This search seeks the share of Te replaced by S for which GeSnTeSe (Amm2) has a mean nearest-neighbour distance of 2.8040 Å, with a tolerance of 0.0070 Å. Each run is a PBEsol calculation performed in VASP. Within this study, a crystal can be evaluated at 0, 33.3, 66.7 and 100 % only.

The initial setting is 33.3 %. This gives 2.7204 Å.

As the result falls short of the target and its dependence on the setting is not yet known, a second point is taken at 66.7 %, which gives 2.7031 Å.

As the value moved away from the target, the setting is changed in the opposite direction, to 0 %. This yields 2.8065 Å.

This agrees with the target of 2.8040 Å within the tolerance, and the search ends after three runs.